## The volume per atom across crystals with the Heusler structure and the search for a target value

The question: which of 10 crystals with the Heusler structure has a volume per atom of 12.145 Å³, within 0.200 Å³? The volume per atom is calculated with MACE-MPA-0 in MACE, one candidate at a time. Each candidate's mean atomic mass is known in advance, as follows:

| candidate | mean atomic mass (u) |
|---|---|
| TiAlCo2 | 48.2 |
| TiInNi2 | 70.0 |
| Al2CoCu | 44.1 |
| ScNi2Sn | 70.3 |
| FeCo2Si | 50.4 |
| ScInCu2 | 71.7 |
| Al2NiW | 74.1 |
| LiInAg2 | 84.4 |
| CuRu2Sn | 96.1 |
| AlNiCu2 | 53.2 |

Earlier results for crystals with the Heusler structure show a trend. Those with a higher mean atomic mass mostly have a larger volume per atom. We use this to guide the choice.

Starting with ScInCu2, we obtain 16.679 Å³.

Above the target, so we move to a lower mean atomic mass. Al2CoCu (44.1 u) yields 12.139 Å³.

This is the crystal we were looking for. Its result matches the target, 12.145 Å³.